Search for the uniaxial strain along z that yields a target pressure in KMgF3 (cubic perovskite)

The uniaxial strain along z required for the pressure of KMgF3 (cubic perovskite) to reach 1.8 GPa, within a tolerance of 0.1 GPa, is located by a series of PBE runs in the unnamed code. No settings other than -3, -2.4, -1.2 and -0.6 % were available for the calculations.

The search is started at -3 %, where 2.3 GPa is obtained. The value obtained so far was too high. Since stretching a crystal lowers the pressure in it, the search was moved to -1.2 %, where 0.8 GPa was obtained.

From a straight line through the two most recent results, the target is expected at about -2.40 %. At -2.4 %, the nearest available setting, 1.8 GPa is obtained. The target of 1.8 GPa is thus met within the tolerance, and no further runs were required.